Using PET-OMat-S in UPET 0.3.1, candidates among 9 crystals that contain hafnium are calculated one by one until one has an elastic constant C44 within 4.00 GPa of 108.62 GPa.

Known formation energies of the candidates, from earlier calculations, are listed below.

\begin{tabular}{lrr}
\hline
candidate & structure & formation energy (eV/atom) \\
\hline
Rb2HfCdSe4 & P-6m2 & -0.817 \\
Zr3Hf2In & P-6m2 & -0.068 \\
HfCo4Ge6 & I-42m & -0.278 \\
HfWSiC & R3m & -0.303 \\
Hf2TaNbCN3 & P4mm & -1.236 \\
Hf3CN & R-3 & -1.107 \\
HfTaNb2N4 & P-6m2 & -1.254 \\
ZrHfPd6 & P4/mmm & -0.844 \\
HfRuN2 & P-3m1 & -0.489 \\
\hline
\end{tabular}

Earlier results for crystals that contain hafnium show that those with a higher formation energy mostly have a lower elastic constant C44. This guides the choice of the next candidate.

First comes HfCo4Ge6. Its elastic constant C44 is 60.25 GPa.

To bring the value up, Rb2HfCdSe4 is taken next, since its formation energy is lower (-0.817 eV/atom). The result is 6.68 GPa.

Against the rule of thumb, Rb2HfCdSe4 moved the value away from the target. The formation energy alone does not decide, and the search goes on. To bring the value up, HfTaNb2N4 is taken next, since its formation energy is lower (-1.254 eV/atom). The result is 150.23 GPa.

Next comes Hf3CN, whose formation energy of -1.107 eV/atom is nearest to -1.127 eV/atom, where a straight line through the last two results reaches the target. It gives 105.83 GPa.

The calculation for Hf3CN gives 105.83 GPa, which meets the target. In total, four runs were made.